Screening of crystals that contain lithium for a target shear modulus

A shear modulus of 68.2 GPa, within 3.0 GPa, is sought among 12 crystals that contain lithium. For this purpose, the candidates are calculated individually with MACE at the MACE-MPA-0 level.

The candidates are listed below together with their volume per atom, taken from earlier calculations.

| candidate | volume per atom (Å³) |
|---|---|
| Li2ZrWO6 (P4/m) | 12.23 |
| Li4Mg2SiSn (Cmm2) | 17.64 |
| NaLiTi2O4 (C2/m) | 10.29 |
| LiZnP (half-Heusler) | 15.88 |
| Li2MnSnS4 (I-42m) | 22.08 |
| LiMg6InO8 (P4/mmm) | 10.12 |
| LiSbSe2 (Pmmn) | 23.79 |
| LiHgO (P4/mmm) | 13.70 |
| Li3Al2GaO6 (P31m) | 10.60 |
| NaLi5MnCl8 (Immm) | 19.68 |
| LiAu7O4 (C2/m) | 17.34 |
| NaLiLa2Hf4O12 (P1) | 13.27 |

In earlier results for crystals that contain lithium, the volume per atom and the shear modulus mostly change in opposite directions. This relation, limited to crystals that contain lithium, served as a guide in the search.

1. The first candidate is Li3Al2GaO6, for which a shear modulus of 47.6 GPa is obtained.
2. This result is too low, so a crystal with a smaller volume per atom is taken next: LiMg6InO8, with a volume per atom of 10.12 Å³. It gives 98.1 GPa.
3. As the value exceeds the target, a candidate with a larger volume per atom is chosen, namely NaLiTi2O4 (10.29 Å³), which yields 66.5 GPa.

This is within the tolerance of the target, 68.2 GPa, and this crystal is therefore identified as the one sought. The search ended after three runs.